**Steering W3MoSi5Ge3 (P4mm) towards a target volume per atom through the biaxial strain in the (001) plane**

Our target is a volume per atom of 13.657 Å³ for W3MoSi5Ge3 (P4mm), within 0.040 Å³, and the setting to vary is the biaxial strain in the (001) plane. Each run is a PBEsol calculation in VASP 6.6.1. Only certain settings are open to the calculations here, namely -1.2, 0, +1.2 and +2.4 %.

We begin at 0 %, which yields 13.934 Å³. At this point the value is too high. It is well established that stretching a crystal usually gives it more volume, so −1.2 % is the sensible next step. It gives 13.680 Å³. The result is within the tolerance, so the search finishes after two runs.